Goal: the biaxial strain in the (0001) plane where SiC (P6_3mc)'s maximum zone-centre phonon frequency without LO shift comes to 775.77 cm⁻¹, within 1.00 cm⁻¹. Calculations are done with non-SCC DFTB in DFTB+ 25.1. The choice of setting is limited to 0, +0.5, +1 and +1.5 %.

We begin at 0 % and get 800.27 cm⁻¹. The first value was too high, and it came from an end setting. Only one direction is open. The next run uses +0.5 % and gives 791.05 cm⁻¹. A straight line through the last two runs reaches the target at about +1.33 %. The nearest available setting is +1.5 %. It gives 776.45 cm⁻¹. The result is close enough to 775.77 cm⁻¹. The search ends after three runs.